Among 10 crystals of space group P3m1, the crystal with a maximum zone-centre phonon frequency without LO shift of 704.63 cm⁻¹, within 20.00 cm⁻¹, was searched for by calculating candidates individually with PBEsol in SIESTA. Prior calculations have established the mean nearest-neighbour distance of all the candidates, and we summarise them as follows.

```json
[
  {"candidate": "BaSiBH", "mean nearest-neighbour distance (Å)": 1.800},
  {"candidate": "AgHgI2", "mean nearest-neighbour distance (Å)": 2.872},
  {"candidate": "CaZn2SbAs", "mean nearest-neighbour distance (Å)": 2.675},
  {"candidate": "InAlSb2", "mean nearest-neighbour distance (Å)": 2.719},
  {"candidate": "Al2PN", "mean nearest-neighbour distance (Å)": 2.034},
  {"candidate": "VGe2B", "mean nearest-neighbour distance (Å)": 2.224},
  {"candidate": "ZnCoSeO", "mean nearest-neighbour distance (Å)": 2.069},
  {"candidate": "MgZnSeS", "mean nearest-neighbour distance (Å)": 2.444},
  {"candidate": "GaBSbAs", "mean nearest-neighbour distance (Å)": 2.280},
  {"candidate": "GaAlN2", "mean nearest-neighbour distance (Å)": 1.918}
]
```

For crystals of space group P3m1, previous calculations indicate that those with a larger mean nearest-neighbour distance mostly have a lower maximum zone-centre phonon frequency without LO shift, and the next candidate was chosen on this basis.

The search started with InAlSb2, yielding 309.58 cm⁻¹. The result lies below the target. The next candidate, MgZnSeS, has a smaller mean nearest-neighbour distance (2.444 Å) and gave 345.05 cm⁻¹. To raise the value, a candidate with a smaller mean nearest-neighbour distance was selected. GaBSbAs, with 2.280 Å, gave 706.12 cm⁻¹. As the value lies within the tolerance, this is the crystal sought, found after three runs.